Using GFN1-xTB in tblite 0.8.0, runs on ZrTi4N5 (R-3m) are made at several values of biaxial strain in the (0001) plane until the volume per atom comes to 9.303 Å³, within 0.020 Å³. No settings other than -0.8, 0, +0.8 and +1.6 % could be computed in this series.

The series began at 0 %, with a result of 9.338 Å³. It is known that stretching a crystal usually gives it more volume. As the present value is too high, the search moved to -0.8 %, which gave 9.245 Å³. No available setting gives a result within the tolerance. The two settings on either side of the target of 9.303 Å³ are -0.8 % and 0 %, and the closer of them is 0 %, which gave 9.338 Å³. Linear interpolation between their results indicates a setting of about -0.30 %.